**Finding a crystal with a wanted effective electron mass among crystals that contain cadmium**

Which of 11 crystals that contain cadmium has an effective electron mass of 0.075 mₑ, within 0.010 mₑ? To find out, I calculated the effective electron mass of the candidates one at a time with PBEsol+D3 in SIESTA. As a starting point, here are the band gaps of the candidates from earlier calculations.

<table>
<tr><th>candidate</th><th>band gap (eV)</th></tr>
<tr><td>MgCd2S3 (P3m1)</td><td>1.72</td></tr>
<tr><td>CdPbI4 (P3m1)</td><td>1.82</td></tr>
<tr><td>CdSnO3 (R3c)</td><td>0.54</td></tr>
<tr><td>ZnCd4HgTe6 (Pm)</td><td>0.60</td></tr>
<tr><td>Mg3Cd4Te6Se (Cm)</td><td>1.43</td></tr>
<tr><td>K3CdH5 (I4/mcm)</td><td>3.37</td></tr>
<tr><td>Li2CdSnS4 (I-42m)</td><td>1.89</td></tr>
<tr><td>ZnCdSi2As4 (I-4)</td><td>1.00</td></tr>
<tr><td>Cd5Te4Se (I-4)</td><td>0.78</td></tr>
<tr><td>Mg2Zn3CdO6 (P3m1)</td><td>1.44</td></tr>
<tr><td>ZnCd3SeS3 (R3m)</td><td>1.26</td></tr>
</table>

Among crystals that contain cadmium, a larger band gap has mostly gone together with a larger effective electron mass in earlier results, and this guided the search. The first candidate was K3CdH5, for which the effective electron mass came out as 0.528 mₑ. That is too high, so I took a crystal with a smaller band gap next: ZnCdSi2As4, with a band gap of 1.00 eV. It gave 0.076 mₑ. The search can stop here, as this crystal matches the target value, 0.075 mₑ.